We want the maximum zone-centre vibration frequency of GaSb (zinc blende) to come to 335 cm⁻¹, within 5 cm⁻¹, by changing the share of Sb replaced by P. Calculations with PET-MAD-S 1.6 in UPET show when it does. The choice is limited to 0, 25, 50, 75 and 100 %, the only settings at which runs can be made.

Start with 0 %: the result is 221 cm⁻¹. The first result, taken at an end of the range, was too low. That leaves settings on one side only, so we go on with 50 %, which yields 326 cm⁻¹.

Right direction, but not far enough. The next run, at 75 %, gives 338 cm⁻¹. That is close enough to 335 cm⁻¹, so we stop. Between the runs, exactly 335 cm⁻¹ would lie at about 68.8 %, by interpolation.